Using MACE with MACE-MPA-0, we calculate the maximum zone-centre phonon frequency without LO shift of one candidate at a time until one of the 14 crystals that contain aluminium comes within 20 cm⁻¹ of 330 cm⁻¹. From earlier calculations we already know the mean nearest-neighbour distance of every candidate. These values are collected in the following table.

```
candidate,mean nearest-neighbour distance (Å)
AlIrBi2O6 (P4/mmm),2.0727
Y5Al3O12 (P-1),1.9987
Sr2NbAlO6 (I4/m),2.0948
Al2Co3Ag3 (Fmmm),2.6956
AlIr2Si2 (P-3m1),2.4159
Al3BAs2P2 (Pmm2),2.2962
TiNbAl2Co8 (R3m),2.4587
AlIn2As2N (P3m1),2.3421
Al2B4PN5 (P3m1),1.6686
AlSbP2 (Cm),2.4269
AlGaPN (R3m),2.0508
TiTaAl9Mo (Fmm2),2.6560
AlGa2SbAs2 (Pm),2.5106
AlGa3Sb3As (R3m),2.6056
```

The search is guided by a trend seen in earlier results for crystals that contain aluminium, where a larger mean nearest-neighbour distance mostly goes with a lower maximum zone-centre phonon frequency without LO shift.

The search starts at TiNbAl2Co8, and the maximum zone-centre phonon frequency without LO shift we obtain is 355 cm⁻¹. Too high. We therefore choose AlGa2SbAs2, with a larger mean nearest-neighbour distance of 2.5106 Å, and obtain 332 cm⁻¹. This crystal is the one we were looking for, since its result lies within the tolerance of the target.